To find which of 11 crystals that contain aluminium reaches an effective hole mass of 0.36 mₑ (within 0.03 mₑ), I calculated candidates one after the other using r2SCAN in GPAW 26.7.0. For each candidate, the minimum direct gap is known from previous calculations:

```
candidate     structure  minimum direct gap (eV)
AlGa2SbAs2           Cm                    1.054
Al3AsP2            Imm2                    1.946
YSc3Al2N6          Pmm2                    0.908
Al2In4Sb3As3         C2                    0.629
Sc3Al2InN6           C2                    2.167
Y3Sc2AlN6            Cm                    0.959
HfAl2PbO6        P4/mmm                    3.442
LaHfAlPbO6        F-43m                    3.758
Al3GaOs2             C2                    1.088
YAlO3              R-3c                    5.697
Al4As3P           P-43m                    1.714
```

Earlier results for crystals that contain aluminium show that those with a larger minimum direct gap mostly have a larger effective hole mass as well, so I used that to guide the choice. I started with AlGa2SbAs2, which gave 0.15 mₑ. With the result too low, Sc3Al2InN6 came next because of its larger minimum direct gap (2.167 eV). It gave 0.52 mₑ. Drawing a straight line through the last two points suggests a minimum direct gap of roughly 1.686 eV. The closest remaining candidate is Al4As3P, at 1.714 eV, which gave 0.29 mₑ. A linear estimate from the last two results gives a minimum direct gap of about 1.852 eV. The nearest candidate still left was Al3AsP2 (1.946 eV), which gave 0.37 mₑ. Since this is within the tolerance, this crystal is the answer, found after four runs.